Among 11 crystals of the CsCl type, I look for one with a longitudinal speed of sound of 3.6 km/s, allowing 0.1 km/s either way. Each candidate is calculated separately with PET-MAD-S 1.6 in UPET 0.3.1.

The following table lists the volume per atom for every candidate, as known from earlier calculations.

```
candidate	volume per atom (Å³)
MgAg	18.0
LiHg	17.9
CaCd	27.7
LiSc	21.2
TiOs	14.7
MgAu	17.6
AlRh	13.2
InRh	16.5
AuSn	21.6
OsSi	12.6
ScRu	16.3
```

Among crystals of the CsCl type, a larger volume per atom mostly goes with a lower longitudinal speed of sound, as earlier results show. This tells me which candidate to try.

1. My first calculation is for LiSc, and it gives 6.5 km/s.
2. To bring the value down, I go to a crystal with a larger volume per atom: CaCd (27.7 Å³). It gives 3.7 km/s.

This crystal meets the requirement, so no further candidates need to be checked.